Among 12 crystals of four elements, one was sought whose band gap came to 3.11 eV, to within 0.10 eV. The candidates were calculated one by one with HSE06@PBE, using GPAW. Before these calculations, the structures had been relaxed with a different method, r2SCAN.

Before the search, the mean atomic mass of every candidate was available. These values are listed in the table that follows.

\begin{tabular}{lr}
\hline
candidate & mean atomic mass (u) \\
\hline
Mg2SiGeN4 (P2\_1) & 25.7 \\
Na2YAgBr6 (Fm-3m) & 72.2 \\
Al2In3As3P2 (Cm) & 68.5 \\
Mg3Zn2Cd3Te8 (Pm) & 97.6 \\
Al2GaB3N6 (P31m) & 20.0 \\
La2LuAlO6 (P4/mmm) & 57.6 \\
Na4ZnCdS4 (I222) & 39.8 \\
K2TaNbO6 (Pmm2) & 44.8 \\
Cs2Cd2Br5Cl (I4/mmm) & 92.6 \\
AlGaB4N6 (Pm) & 18.7 \\
GaInSeS (Pmn2\_1) & 73.9 \\
BaSrZr2O6 (I-42m) & 50.3 \\
\hline
\end{tabular}

The selection was guided by earlier results for crystals of four elements, in which the band gap was mostly smaller where the mean atomic mass was higher. For Cs2Cd2Br5Cl, the first candidate, the band gap was 1.88 eV. This was too low, so a crystal with a lower mean atomic mass was taken next: Al2In3As3P2, whose mean atomic mass was 68.5 u. It gave 1.54 eV. With Al2In3As3P2, the search moved away from the target, contrary to the rule of thumb. The mean atomic mass clearly did not account for everything, and the search continued. Since the result was too low, the search moved to Na4ZnCdS4, a crystal with a lower mean atomic mass of 39.8 u. Its value was 3.05 eV. This crystal was therefore the one sought, and the search ended after three runs.